### Tuning the mean nearest-neighbour distance of Li2MnFeO4 (I-4m2) by changing the strain along [110] under uniaxial stress

Suppose we need the mean nearest-neighbour distance of Li2MnFeO4 (I-4m2) to be 2.0220 Å, to within 0.0004 Å. At which strain along [110] under uniaxial stress does that happen? Calculations with PET-OMat-S in UPET can tell us. For this question, the allowed settings are -2, -1, 0, +1 and +2 %. A run at any other setting is not possible.

To begin, a run at +1 % yields 2.0157 Å. The value is too low. To learn which way to move, we need a second point, so we run at +2 % and get 2.0130 Å. Using a straight line through the two latest results, the estimate is about −1.3 %. The closest setting we can use is −1 %, and it yields 2.0200 Å. A straight line through the last two runs reaches the target at about −1.9 %. The nearest available setting is −2 %, which gives 2.0220 Å. This result is close enough to the target of 2.0220 Å, and the search stops here after four runs.

All of the runs discussed so far are collected in the following table, from first to last.

| strain (%) | mean nearest-neighbour distance (Å) |
|---|---|
| 1 | 2.0157 |
| 2 | 2.0130 |
| −1 | 2.0200 |
| −2 | 2.0220 |